## Adjusting the pressure to reach a required lattice parameter a of Co3NiSi4 (R3)

The question is at which pressure the lattice parameter a of Co3NiSi4 (R3) reaches 6.1379 Å, within 0.0020 Å. This is answered by calculations with LDA in CP2K 2026.2. Runs can only be performed at the following settings: 0, 1.5, 3 and 6 GPa.

At 0 GPa, a value of 6.1632 Å is obtained. The value so far is too high. Since pressure usually shortens the lattice parameters, the next run uses 1.5 GPa, which gives 6.1507 Å. The linear estimate based on the last two points is about 3.0 GPa. Since 3 GPa is the nearest setting that can be used, it was run next and yields 6.1385 Å. This falls within the tolerance, so the search is complete after three runs.